The search looks among 12 crystals that contain tin for one with a density of 5.222 g/cm³, within 0.200 g/cm³. Each candidate is calculated in turn with PET-OMAD-S in UPET 0.3.1.

The table below gives the known mean atomic mass of every candidate.

| candidate | structure | mean atomic mass (u) |
|---|---|---|
| Na2Mg5Sn3 | I4/mmm | 52.4 |
| Cd2GeSnO6 | R3 | 51.2 |
| SnPb4S5 | Immm | 110.8 |
| CuAuSn2 | P312 | 124.5 |
| SnPb3Te4 | R3m | 156.3 |
| Ge2SnO6 | C222 | 40.0 |
| Si3Sn2C3 | R3m | 44.7 |
| SnPb4Te4Se | R3m | 153.7 |
| TiSnO4 | I-4m2 | 38.4 |
| SiGe4Sn3 | P-43m | 84.3 |
| YCu2Sn | Heusler | 83.7 |
| Cu3Ag3Sn2 | Pmm2 | 94.0 |

In crystals that contain tin, the mean atomic mass and the density mostly rise together, as earlier results show. Those with a higher mean atomic mass thus tend to have a higher density. This guided the search.

The first calculation, for SnPb4S5, gives 7.270 g/cm³. The result is too high. The next crystal, SiGe4Sn3, has a lower mean atomic mass of 84.3 u. It yields 5.284 g/cm³. The crystal meets the condition. The search took two runs.